# Screening crystals that contain niobium for a chosen bulk modulus

Which of 13 crystals that contain niobium has a bulk modulus of 257.7 GPa, within 5.0 GPa? We answer this one candidate at a time. Each calculation uses PET-MAD-S 1.6 in UPET.

Earlier calculations give the formation energy of each candidate. The table lists these values.

```
candidate          formation energy (eV/atom)
Ti2NbN3 (Immm)                         -1.718
NbCu5 (P6_322)                          0.148
TaNb2Mo3 (P4/mmm)                      -0.135
Nb7V (I4/mmm)                           0.016
Hf3Ti2NbN6 (Amm2)                      -1.816
Nb5MoAs3C3 (P3m1)                      -0.498
Hf2TaNbC4 (Imma)                       -0.934
Nb7Mo (Pm-3)                            0.027
HfNb2VN4 (P-6m2)                       -1.418
Nb4P4SeS3 (C2)                         -0.931
Hf2NbC2N (I4mm)                        -1.280
NbW6 (Fmmm)                            -0.016
Nb2WMo2 (C2/m)                         -0.042
```

For crystals that contain niobium, formation energies and bulk moduli mostly move in opposite directions in earlier results. So a higher formation energy points to a lower bulk modulus. The choice follows this rule.

The search begins with Hf2TaNbC4. It gives 250.5 GPa. The value falls short of the target. We pick a lower formation energy. Hf2NbC2N has -1.280 eV/atom and yields 237.2 GPa. Hf2NbC2N breaks the rule of thumb. Its result moved away from the target. The formation energy does not settle the matter alone. We keep searching. To bring the value up, the next candidate needs a lower formation energy. That is HfNb2VN4, with -1.418 eV/atom, which gives 260.1 GPa. This crystal meets the target of 257.7 GPa. The search stops here.